The task is to locate the biaxial strain in the (10-10) plane at which ZrN (NiAs type) reaches a density of 7.077 g/cm³, with a tolerance of 0.010 g/cm³. Calculations were done with PBE in SIESTA 5.4.2. Runs are available only at 0, +0.75, +1.5 and +2.25 %.

At 0 %, the starting point, the result is 7.147 g/cm³. At this stage the value is too high. Given that stretching a crystal usually lowers its density, +0.75 % is the setting to try. It returns 7.072 g/cm³. This lies within tolerance of the target of 7.077 g/cm³, and the search ends after two runs. An exact value of 7.077 g/cm³ would correspond to roughly +0.700 %, interpolated between runs.